Search over the thickness of a film with (10-10) faces for a target electron affinity in CdTe (wurtzite)

We determine the thickness of a film with (10-10) faces at which the electron affinity of CdTe (wurtzite) reaches 3.886 eV within 0.030 eV, using revPBE calculations in PySCF. All structures had been relaxed with PBE prior to these calculations. Calculations are available only at the following settings: 4, 8.1, 12.1 and 16.2 Å.

The first setting, 4 Å, yields 3.437 eV. An extreme setting was tried first. Its result was too low, which leaves only the settings on one side of it. Of these, 8.1 Å is run next and gives 3.741 eV. Proceeding in the same direction to 12.1 Å gives 3.903 eV. With this result inside the tolerance, the search concludes after three runs.